The question addressed was which of 8 crystals of space group P3m1 that contain nitrogen attains a minimum direct gap of 1.767 eV, within 0.080 eV. The minimum direct gap was calculated successively for single candidates, using LDA with ABINIT. All structures had been relaxed previously, using r2SCAN. Known values of the mean atomic mass for the candidates are listed as follows.

| candidate | mean atomic mass (u) |
|---|---|
| YSc3In4N8 | 49.7 |
| GaAlN2 | 31.2 |
| YGa2BN4 | 36.9 |
| AlBN2 | 16.5 |
| Sc3GaIn4N8 | 48.5 |
| Ga2InBN4 | 40.1 |
| ScBN2 | 20.9 |
| ScGa2BN4 | 31.4 |

In earlier results for crystals of space group P3m1 that contain nitrogen, candidates with a higher mean atomic mass mostly showed a smaller minimum direct gap. The search is directed accordingly. For ScBN2, calculated first, the result was 1.915 eV. Since the last result was too high, a candidate with a higher mean atomic mass was taken. For GaAlN2 (31.2 u), 2.943 eV was obtained. Against expectation, the value for GaAlN2 lies further from the target. Evidently the mean atomic mass does not determine the outcome alone. The search was continued. A result above the target was obtained, so Ga2InBN4 was selected, having a higher mean atomic mass of 40.1 u. The calculation gave 1.044 eV. A linear estimate from the last two results indicated a mean atomic mass of about 36.7 u. The nearest remaining candidate, YGa2BN4 (36.9 u), yielded 1.782 eV. This crystal is therefore the one that was sought, and the search is ended.